Here is the question. Which of these 8 crystals of space group P6/mmm has a volume per atom of 17.40 Å³, within 1.00 Å³? We calculate the volume per atom one candidate at a time, with PBE in VASP 6.6.1.

For each candidate, the mean atomic mass is already known. Here it is:

```
candidate	mean atomic mass (u)
Y3B2	58
AlCo	43
TmI4	135
Zn2GeN3	41
Al3Ru	46
SrAgI3	115
DyGaH4	39
KBe5C2	14
```

Among crystals of space group P6/mmm, earlier results link the two properties. A higher mean atomic mass mostly comes with a larger volume per atom. That guides the next choice.

We calculate TmI4 first and get 43.59 Å³. The result is too high, so the next mean atomic mass should be lower. Y3B2 has 58 u. It gives 21.43 Å³. The last two results define a straight line. That line reaches the target near a mean atomic mass of 44 u. So we take AlCo, at 43 u, and get 14.47 Å³. Draw a straight line through the last two results. It puts the target at a mean atomic mass of about 49 u. Of the crystals left, Al3Ru comes nearest, at 46 u. It gives 17.11 Å³. This meets 17.40 Å³ within the tolerance. So the search has found its crystal.